Question: which of 9 crystals that contain tungsten has a maximum atomic spin moment of 0.906 μB, within 0.020 μB? The maximum atomic spin moment is calculated with PBE in CP2K, one candidate at a time. The geometries come from an earlier relaxation with PBE+D3(BJ).

From earlier calculations, the density of states near the Fermi level is known for every candidate. It is listed below.

| candidate | structure | DOS within 0.2 eV of the Fermi level (states/eV per atom) |
|---|---|---|
| TiWTe2S2 | P-6m2 | 0.6 |
| ReWTeSe3 | P3m1 | 0.5 |
| ReWSe2S2 | P3m1 | 0.5 |
| VWS4 | R3m | 0.3 |
| ReWTeS3 | P3m1 | 0.4 |
| VWTeS3 | P3m1 | 0.4 |
| TiWTeS3 | P3m1 | 0.6 |
| RuWO4 | P-6m2 | 0.6 |
| VWTe2S2 | P-6m2 | 0.3 |

Earlier data on crystals that contain tungsten help here. Those with a higher density of states near the Fermi level tend to have a smaller maximum atomic spin moment. So the density of states near the Fermi level points to the next candidate. ReWTeSe3 is calculated first. It gives 0.513 μB. Since the result is too low, the next candidate has a lower density of states near the Fermi level. This is VWS4, with 0.3 states/eV per atom. Its result: 0.898 μB. This crystal matches the target 0.906 μB. The search stops after two runs.